We searched for the biaxial strain in the (001) plane that brought the mean nearest-neighbour distance of In4As2PN (Cm) to 2.4167 Å, to within 0.0010 Å, using PBE calculations in the unnamed code. Only a fixed set of settings was available for the simulations: -1, 0, +1 and +2 %.

The search began at 0 %, which gave 2.4100 Å. With the current value too low, the search drew on a basic fact: stretching a crystal usually moves its atoms apart. Following it, the next run was made at +2 % and gave 2.4243 Å. Drawing a straight line through the two latest results suggested about +0.9 %. The nearest setting, +1 %, gave 2.4171 Å. That settled it. The result lay within the tolerance, and three runs had been enough.